The task is to pick from 12 crystals of space group Imm2 the one whose effective electron mass is 0.50 mₑ, to within 0.07 mₑ. Each candidate in turn is calculated with mBJ, using VASP. The geometries come from an earlier relaxation with PBEsol. The table below shows the minimum direct gap of each candidate, as found in earlier calculations.

\begin{tabular}{lr}
\hline
candidate & minimum direct gap (eV) \\
\hline
Al2GaSb3 & 1.6 \\
YScAl2O6 & 5.0 \\
Si2SnCO8 & 4.0 \\
BaSrHf2O6 & 5.5 \\
Si2GeSn3N8 & 1.9 \\
GaIn2AsP2 & 1.6 \\
Mg2Zn3O5 & 3.2 \\
CdHg2Se3 & 0.6 \\
Al5B2P7 & 1.7 \\
LaScAl2O6 & 4.8 \\
AlGaIn2O6 & 4.5 \\
TiSnPb2O6 & 3.0 \\
\hline
\end{tabular}

For crystals of space group Imm2, earlier results show that a larger minimum direct gap mostly goes with a larger effective electron mass. This guides the choice.

BaSrHf2O6 is tried first. Its effective electron mass is 0.66 mₑ. Since the value is too high, the next candidate has a smaller minimum direct gap. That is LaScAl2O6, with 4.8 eV. Its result is 4.48 mₑ. With LaScAl2O6, the value moved away from the target. So the minimum direct gap does not settle the result by itself. We keep searching. We need to come down, so we choose CdHg2Se3, whose minimum direct gap is smaller, at 0.6 eV. This gives 0.07 mₑ. This lies below the target. We move to a larger minimum direct gap and pick GaIn2AsP2 (1.6 eV). It gives 0.11 mₑ. The value is too low. Next comes Al5B2P7, whose minimum direct gap is larger, at 1.7 eV. It gives 0.40 mₑ. That is too low. So we take a crystal with a larger minimum direct gap: TiSnPb2O6, at 3.0 eV. It gives 0.51 mₑ. So this crystal is the one. The search took six runs.